### Finding the pressure that gives NiPtSi (half-Heusler) a chosen change in volume per atom

Using PET-OMat-S in UPET, we look for the pressure at which NiPtSi (half-Heusler) has a change in volume per atom of -2.775 %, give or take 0.300 %. Runs are limited to 5, 10, 15 and 20 GPa, and no other setting can be chosen.

We start at 10 GPa and obtain -5.229 %. This is below the target, and one run does not show which way to go, so a second run is made at 15 GPa. It gives -7.188 %. The linear estimate from the last two runs is about 3.7 GPa, so the next run is at 5 GPa, the nearest available setting. It gives -2.768 %. Since this is close enough to -2.775 %, within the tolerance, no further runs are needed. The search took three runs in total.